Biaxial strain in the (100) plane needed to reach a target electronic permittivity in LiBiO2 (P4mm)

We look for the biaxial strain in the (100) plane at which the electronic permittivity of LiBiO2 (P4mm) equals 6.44, allowing a tolerance of 0.02. The answer comes from calculations with PBE+D3(BJ) in VASP. The data set covers the settings 0, +1.5, +3 and +4.5 % and no others.

The search starts at 0 %, and the value there is 6.62.

The search began at one boundary of the settings, where the value proved too high. Moving to the only side left, it tries +1.5 % and finds 6.43. Since this lies within the tolerance, the search is finished.